The target is a mean nearest-neighbour distance of 2.755 Å for WMo (CsCl type), within 0.002 Å. The setting to vary is biaxial strain in the (001) plane. Each run uses PET-MAD-S 1.6 in UPET 0.3.1. The settings at which a calculation may be performed are restricted to -0.75, 0, +0.75 and +1.5 %.

The search begins at +0.75 %. There the value is 2.752 Å.

So far the result was too low. It is known that stretching a crystal usually moves its atoms apart. That pointed to +1.5 % as the next setting. The run gave 2.760 Å.

No setting meets the target of 2.755 Å. The target lies between the results for +0.75 % and +1.5 %. These two settings are neighbours. Neither result is within the tolerance. The closest is +0.75 %, at 2.752 Å. A straight line between the two results reaches 2.755 Å at about +1.03 %.